Band gap among crystals of space group R3m

Which of 11 crystals of space group R3m has a band gap of 3.59 eV, within a tolerance of 0.06 eV? To answer this, the band gap is computed for each candidate in turn with HSEsol in VASP 6.6.1. Structural relaxation preceded these calculations and was performed with PBEsol.

For all candidates, the mean atomic mass is available beforehand and appears in the table that follows.

```
candidate    mean atomic mass (u)
Zn3Cd2SeS4                     63
ZnPb4Te4Se                    148
In2AsP                         84
Cd3Hg2Se3S2                   104
Ga2O3                          37
SiGeSn2                        85
ZnHgTeSe                      118
TiSn3Te4S4                     87
Ga2AsP                         61
Cd2TeSe                       108
Al2AsP                         40
```

Prior results for crystals of space group R3m suggest that the band gap is mostly smaller where the mean atomic mass is higher, and the search makes use of this relation. The first calculation concerns Ga2AsP and yields a band gap of 1.85 eV. The value lies below the target. The next candidate is therefore Ga2O3, with a lower mean atomic mass of 37 u, and its calculation yields 3.62 eV. The result matches the target of 3.59 eV, so this crystal is the one sought, found after two runs.